The question considered here is the pressure at which AlB3N4 (Imm2) attains a minimum direct gap of 3.16 eV, with a tolerance of 0.01 eV. Calculations with r2SCAN+D3(BJ), carried out in VASP 6.6.1, are used to answer it. Calculations are available only at 0, 1.5, 3 and 4.5 GPa.

Starting at 0 GPa, the calculation gives 3.36 eV. A value that is too high at the very edge of the range leaves only one direction open. Accordingly, 3 GPa is tried next, with a result of 3.25 eV. A straight line through the last two runs reaches the target at about 5.5 GPa. The nearest available setting lies at 4.5 GPa, where the result is 3.16 eV. The run at 4.5 GPa, giving 3.16 eV, satisfies the target. The search is complete after three runs.